Using r2SCAN+rVV10 in VASP, calculate the minimum direct gap of 15 crystals that contain gallium one by one until one comes to 2.965 eV within 0.100 eV. Earlier calculations already give the volume per atom of every candidate. Listed below.

| candidate | structure | volume per atom (Å³) |
|---|---|---|
| GaInN2 | P3m1 | 13.407 |
| TaGaC2 | P6_3mc | 13.273 |
| Ga2TeSe | P-3m1 | 27.464 |
| AlGaSbAs | Pmm2 | 25.723 |
| GaIn2N3 | Cmcm | 13.472 |
| AlGa2Sb3 | P3m1 | 28.809 |
| Ga2InSbP2 | Imm2 | 24.286 |
| AlGaAu2S4 | I-4 | 20.706 |
| Ga6AsN5 | R32 | 15.122 |
| GaBN2 | Aem2 | 10.647 |
| Ga4TeSe3 | P3m1 | 26.019 |
| Ga3In3WO12 | R3 | 11.248 |
| GaBN2 | C2/m | 11.148 |
| YScGaN3 | I4mm | 12.181 |
| GaB2N3 | Fmm2 | 10.183 |

In earlier results for crystals that contain gallium, a smaller minimum direct gap was mostly found together with a larger volume per atom. This steers the choice. Run 1: TaGaC2, with a minimum direct gap of 1.487 eV. That is below the target. Moved to a smaller volume per atom with GaB2N3, at 10.183 Å³. Result: 4.117 eV. From a linear estimate the target should lie at a volume per atom of about 11.536 Å³. The nearest candidate still untried is Ga3In3WO12, at 11.248 Å³, which gives 3.022 eV. This meets the target. Crystal Ga3In3WO12, result 3.022 eV, total three runs.